### Setting the share of Sn replaced by Pb for a given volume per atom of SnF3 (Fm-3m)

It is to be determined at which share of Sn replaced by Pb a volume per atom of 20.639 Å³ ± 0.100 Å³ is obtained for SnF3 (Fm-3m). r2SCAN calculations are run in VASP for this. The runs are restricted to 0, 25, 75 and 100 %.

A first run at 25 % gives 21.480 Å³.

The value is too high. Since the direction is not yet known, 75 % is tried next, and 22.191 Å³ is obtained.

The direction was wrong, so the other side is tried at 0 %. This yields 20.628 Å³.

The result lies close enough to the target, and no further runs are needed. In total, three runs were made.

Interpolation between the runs places exactly 20.639 Å³ at about 0.3 %.